Which biaxial strain in the (0001) plane gives KNbO3 (R3m) a volume per atom of 12.963 Å³, within 0.020 Å³, is determined here by calculations with LAK in VASP 6.6.1. Runs could be performed at -2.25, -1.5, -0.75 and 0 % and at no other settings.

A first calculation at 0 % gives 13.384 Å³.

Here the value was too high, and stretching a crystal usually gives it more volume. The next setting chosen on that basis was −0.75 %, giving 13.239 Å³.

A straight line through the last two runs reaches the target at about −2.18 %. The nearest available setting is −2.25 %, which gives 12.961 Å³.

Since this is within the tolerance of the target value, the search was complete after three runs.